**How the volume per atom of Al4NiCuIr2 (Cmmm) responds to strain along [010] under uniaxial stress**

We seek the strain along [010] under uniaxial stress for which the volume per atom of Al4NiCuIr2 (Cmmm) equals 13.29 Å³ within 0.01 Å³. The calculations are done with PET-OMat-S using UPET 0.3.1. Runs were possible only at the settings -1.2, 0, +1.2 and +2.4 %.

We begin at 0 %. The result is 13.22 Å³. The result so far is too low. It is known that stretching a crystal usually gives it more volume. The next run therefore uses +1.2 %. It gives 13.25 Å³. By a linear estimate, the target lies at roughly +2.8 %. The run is made at +2.4 %, the nearest available setting. It returns 13.29 Å³. The result falls within the tolerance. In total, the search took three runs.

The table below lists all runs described above, in the order in which they were made.

| strain (%) | volume per atom (Å³) |
|---|---|
| 0 | 13.22 |
| 1.2 | 13.25 |
| 2.4 | 13.29 |